# Searching crystals of three elements for a crystal with a wanted longitudinal speed of sound

This search covers 12 crystals of three elements and targets a longitudinal speed of sound of 6.540 km/s within 0.100 km/s. The longitudinal speed of sound is calculated for each candidate in turn, with PET-OMat-S in UPET.

Earlier calculations give the volume per atom of each candidate, listed below.

| candidate | structure | volume per atom (Å³) |
|---|---|---|
| TiPt6Si2 | P-6 | 15.19 |
| FeNiSi4 | R-3m | 13.06 |
| In2TeS | R-3m | 26.95 |
| Pt4GeTe5 | R-3m | 22.54 |
| Fe3NiB2 | Cmcm | 8.96 |
| CoNiSi | half-Heusler | 12.83 |
| Al2SbAs | C222 | 26.68 |
| MnCdS2 | Cm | 24.02 |
| TaVC2 | R-3m | 10.19 |
| YSc2N3 | C2/m | 12.61 |
| YHfN2 | P4/mmm | 12.98 |
| Ni2SeS | P-6m2 | 14.40 |

Among crystals of three elements, a larger volume per atom has mostly gone with a lower longitudinal speed of sound in earlier results. We use this to pick candidates.

Starting with Al2SbAs, we obtain a longitudinal speed of sound of 5.125 km/s.

The result is below the target. Next is Pt4GeTe5, with a smaller volume per atom of 22.54 Å³, giving 3.479 km/s.

Against expectation, Pt4GeTe5 moved the result away from the target. The volume per atom is clearly only part of the picture, and we continue. Since the value falls short, we try TaVC2, whose volume per atom is smaller at 10.19 Å³. It gives 7.106 km/s.

The last two results point, on a straight line, to a volume per atom of about 12.12 Å³. The nearest remaining crystal is YSc2N3, with 12.61 Å³, giving 8.538 km/s.

The result for YSc2N3 breaks the rule of thumb, a reminder that the volume per atom is not the only factor. The search continues. To bring the value down, the search moves to a larger volume per atom and takes Ni2SeS (14.40 Å³), which gives 4.617 km/s.

Fitting a straight line to the last two results gives a volume per atom near 13.52 Å³. Running FeNiSi4, at 13.06 Å³, yields 6.492 km/s.

This is the crystal we were after, which completes the search.